**Search over share of Sb replaced by As for a chosen mean nearest-neighbour distance of Al5GaSb6 (Pm)**

The question is which share of Sb replaced by As brings the mean nearest-neighbour distance of Al5GaSb6 (Pm) to 2.466 Å, within 0.003 Å. Each run uses PBEsol in VASP. Available settings for runs: 0, 16.7, 50, 83.3 and 100 %, and none in between.

A first calculation at 0 % yields 2.663 Å. The first run used the extreme setting and gave a value that is too high, so only settings on one side remain. The next is 16.7 %, which gives 2.598 Å. A straight line through the last two runs reaches the target at about 51 %. The nearest available setting, 50 %, gives 2.529 Å. The last two runs, joined by a straight line, point to about 80 %. 83.3 % is the closest available and gives 2.471 Å. The step helped but fell short. A run further on, at 100 %, yields 2.458 Å. The target of 2.466 Å lies between the results for 83.3 % and 100 %, the two neighbouring settings, and is matched by neither within tolerance, so no setting is found. 83.3 % is closest, with 2.471 Å. A linear estimate between them gives about 90 %.